## Adjusting pressure to reach a chosen volume per atom in ZnO (wurtzite)

Task: set the pressure so that the volume per atom of ZnO (wurtzite) is 11.0 Å³, within 0.1 Å³. Method: rigid-ion Morse. Program: LAMMPS. The choice of setting is limited to 0, 2, 4 and 8 GPa.

The first run, at 0 GPa, gives 11.6 Å³.
Result so far: too high. From physics, pressure lowers the volume per atom. The search therefore continues with 2 GPa, which gives 11.5 Å³.
The value moved toward the target but did not reach it. So the run at 4 GPa goes further. It gives 11.3 Å³.
Drawing a straight line through the last two results points to about 7.0 GPa. The next run is at 8 GPa, the nearest possible. It gives 11.1 Å³.
The result is close enough to the target. No further run is needed.